# How the thickness of a film with (10-11) faces must be set to reach the wanted minimum direct gap in Y2TeO6 (R-3)

Which thickness of a film with (10-11) faces gives Y2TeO6 (R-3) a minimum direct gap of 2.879 eV, within 0.005 eV? Runs with PBE in CP2K settle this. All structures were first relaxed using PBEsol. Calculations can only be run at the following settings: 4.9, 9.8, 14.7 and 19.5 Å.

We start at 4.9 Å and obtain 2.982 eV. The first run, at the outermost setting, gave a value that is too high. With that, the search can only move in one direction. Next comes 14.7 Å, with a result of 2.869 eV.

The target lies between the results at 4.9 Å and 14.7 Å, so we try 9.8 Å, in between. It gives 2.881 eV. That is close enough to the target, so we stop here.